## The density of crystals of two elements and the search for a given value

Which of 11 crystals of two elements has a density of 16.8 g/cm³, within 0.5 g/cm³? To find out, I calculated the density of the candidates one at a time with PBEsol in VASP. Below is the mean atomic mass of every candidate, which did not need to be calculated:

| candidate | structure | mean atomic mass (u) |
|---|---|---|
| VCr2 | CdI2 type | 51.64 |
| Co7W | P4/mmm | 74.55 |
| Fe2Ni | cubic Laves | 56.79 |
| Ge7Pb3 | R3m | 113.00 |
| ZrPd2 | I4/mmm | 101.35 |
| TiW3 | Cmmm | 149.85 |
| AgAu2 | P-3m1 | 167.27 |
| AlO | I4/mmm | 21.49 |
| ScN | P4_2/mnm | 29.48 |
| Gd2O3 | P6/mmm | 72.50 |
| Cd3Ag5 | Pm | 109.57 |

The search was guided by a trend seen in earlier results for crystals of two elements, namely that a higher mean atomic mass mostly comes with a higher density.

The first candidate was Gd2O3, for which the density came out as 6.3 g/cm³. To bring the value up, the next crystal needed a higher mean atomic mass. I took AgAu2, with 167.27 u, and the result was 16.5 g/cm³. This is the crystal sought. The search took two runs in total.